The question is this. Which of 11 crystals with the wurtzite structure has an estimated Vickers hardness of 4.6 GPa, within 0.5 GPa? The estimated Vickers hardness is calculated for one candidate at a time, with MACE-MPA-0 in MACE. The volume per atom of each candidate is known from earlier calculations. The values are listed below.

```
candidate  volume per atom (Å³)
GaP                       20.99
GaN                       11.68
AlSb                      29.94
GaSb                      29.72
InSb                      36.09
BP                        11.79
SiC                       10.62
InP                       26.68
AlN                       10.68
SiSn                      27.37
AlP                       20.80
```

Earlier results for crystals with the wurtzite structure show a pattern. Those with a larger volume per atom mostly have a lower estimated Vickers hardness. This guides the choice of candidates. The first candidate is GaN. Its estimated Vickers hardness comes out as 15.4 GPa. Too high. We move to a larger volume per atom and select InP, with 26.68 Å³. There the value is 4.3 GPa. The target is reached with InP, at 4.3 GPa. In total, two runs were needed.